## Selection by volume per atom within a set of crystals of space group P4/mbm

To determine which of 9 crystals of space group P4/mbm has a volume per atom of 13.51 Å³ (tolerance 0.40 Å³), successive r2SCAN calculations were performed in VASP, one candidate at a time.

The mean atomic mass, which is already known for every candidate, is listed below.

```
candidate  mean atomic mass (u)
Cs3PdF5                    66.7
Cs3NiF5                    61.4
LiLa2Rh2                   98.1
Cs3PtF5                    76.5
LiY2Si2                    48.2
AgNbO3                     49.8
K3SiH7                     13.9
SrHfO3                     62.8
Mo3P2                      70.0
```

In previous work on crystals of space group P4/mbm, crystals with a higher mean atomic mass were found for the most part to have a larger volume per atom. This observation informed the order in which candidates were examined.

The search started with Cs3PtF5, yielding 23.03 Å³. With the result above the target, the search moved to LiY2Si2, whose mean atomic mass is lower at 48.2 u, and obtained 21.51 Å³. The result lies above the target. The next candidate, K3SiH7, has a lower mean atomic mass (13.9 u) and gave 13.84 Å³. As the value lies within the tolerance, this is the crystal sought, found after three runs.